### Selection by mean nearest-neighbour distance among crystals that contain phosphorus

r2SCAN calculations in VASP 6.6.1 are used to identify, among 14 crystals that contain phosphorus, a crystal whose mean nearest-neighbour distance equals 2.199 Å within 0.020 Å. One candidate is calculated at a time. Known values of the mean atomic mass are given for all candidates in the following table.

```
candidate	structure	mean atomic mass (u)
Al5InSbAs3P2	P1	55
Be2SiGeAs2P2	P1	41
Ta3Nb2VAs3P3	C2	91
Al4P3N	R3m	27
Ag6AsPS8	Pm	63
Hg2GeSnAs3P	P1	106
WMoSbP3	Cm	82
Al3Ga2P4N	Imm2	36
In3AsP2	I-4m2	80
AlGaIn2SbP3	Pmm2	68
In4SbAs2P	P-42m	95
SrAg2BiP	I4mm	109
La2PN	P4/mmm	81
AlIn3Sb2P2	Cmm2	85
```

Earlier results for crystals that contain phosphorus show that a higher mean atomic mass mostly goes with a larger mean nearest-neighbour distance, and this trend is used to guide the choice of candidates.

A value of 2.273 Å is obtained for Ag6AsPS8, the first candidate. A lower mean atomic mass is sought next because the value is too high, and Al5InSbAs3P2, with a mean atomic mass of 55 u, gives 2.443 Å. The value obtained for Al5InSbAs3P2 does not follow the expected trend, suggesting that factors other than mean atomic mass play a role. Further candidates are calculated. A lower mean atomic mass is sought next because the value is too high, and Al4P3N, with a mean atomic mass of 27 u, gives 2.185 Å. This crystal is therefore the one sought, and the search was ended after three runs.